The biaxial strain in the (001) plane at which BaSn2PbO6 (P4/mmm) attains a strain normal to the plane of −0.956 %, within 0.100 %, is sought through calculations with PBE in VASP 6.6.1. The runs are restricted to -1.6, -0.8, +0.8 and +1.6 %.

A first calculation at −0.8 % yields 0.529 %. It is known that a crystal that is stretched in a plane usually gets thinner across it. As the value obtained so far is too high, +0.8 % is chosen next and yields −0.502 %. A linear estimate places the target at about +1.50 %. The run at the nearest setting, +1.6 %, yields −0.971 %. This meets the target within the tolerance and concludes the search.